## BaTiO3 (P4mm): finding the biaxial strain in the (001) plane that gives the wanted maximum zone-centre phonon frequency without LO shift

Target: a maximum zone-centre phonon frequency without LO shift of 598.9 cm⁻¹ for BaTiO3 (P4mm), within 3.0 cm⁻¹. To get there, the biaxial strain in the (001) plane is changed and each run is calculated in Quantum ESPRESSO with PBE. We can set up runs at -1, 0, +1 and +2 % and at no other setting.

The first setting tried is 0 %, which gives 574.1 cm⁻¹.

The value is below the target. To learn the direction, +2 % is tried next and gives 533.8 cm⁻¹.

On a linear estimate the target lies at about -1.2 %. The closest setting that can be run is -1 %: 600.1 cm⁻¹.

This meets the target of 598.9 cm⁻¹. Search ends.